A target band gap among crystals of three elements

The task is to find, among 12 crystals of three elements, a crystal whose band gap is 1.402 eV to within 0.060 eV. I run PBEsol+D3(BJ) calculations in GPAW 26.7.0 for one candidate after another. The geometries were fixed in advance by a relaxation with r2SCAN, and these calculations used them as they were. I do not need to calculate the mean atomic mass. It is known for all candidates and listed here.

```
candidate   structure  mean atomic mass (u)
CaSnBi2        P4/mmm                 144.2
ZnGeO3           R-3c                  37.2
Bi2SeO2        I4/mmm                 105.8
BeCdSe2         P-4m2                  69.8
Cu2SiTe3         Imm2                  89.7
GaAlN2          P-4m2                  31.2
Zn2CdTe3       Cmc2_1                 104.3
TlCuO          P4_322                  94.6
In3As2P        C222_1                  87.5
AlBAs2     I2_12_12_1                  46.9
LiInTe2          P3m1                  94.2
Ga3InP4         P-43m                  56.0
```

Within crystals of three elements, the earlier data show that a higher mean atomic mass usually means a smaller band gap. This guides which crystal I look at next.

1. First I calculate TlCuO, which gives 0.410 eV.
2. The value falls short of the target, so I move to Ga3InP4, whose mean atomic mass of 56.0 u is lower. The calculation gives 1.170 eV.
3. A linear estimate based on the last two results points to a mean atomic mass of about 44.2 u. With 46.9 u, AlBAs2 is the closest candidate left. It gives 0.811 eV.
4. For AlBAs2 the result went against the rule of thumb and away from the target. This tells me that more than the mean atomic mass matters, and I go on with the search. Since the value is too low, I choose a crystal with a lower mean atomic mass, namely GaAlN2 at 31.2 u. Its result is 2.882 eV.
5. If I draw a straight line through the last two results, the target falls at a mean atomic mass of about 42.4 u. The closest remaining candidate is ZnGeO3, at 37.2 u, and it yields 1.405 eV.

This is the crystal I was looking for, so the search ends here.